**Required share of Ag replaced by Pt for a given formation energy of Ag2Au (C2/c)**

Goal: find the share of Ag replaced by Pt that brings the formation energy of Ag2Au (C2/c) to 0.015 eV/atom within 0.006 eV/atom, using PBEsol calculations in the unnamed plane-wave code. I can run the calculation at 0, 25, 50, 75 and 100 % and at no other setting.

Starting point: 100 %, with a result of 0.074 eV/atom. The first run was at the end of the setting range, and its value was too high. With only one direction left, I moved to 50 %, which gave 0.011 eV/atom. That is within tolerance, so I stopped there. For exactly 0.015 eV/atom, interpolation between the runs gives roughly 53.2 %.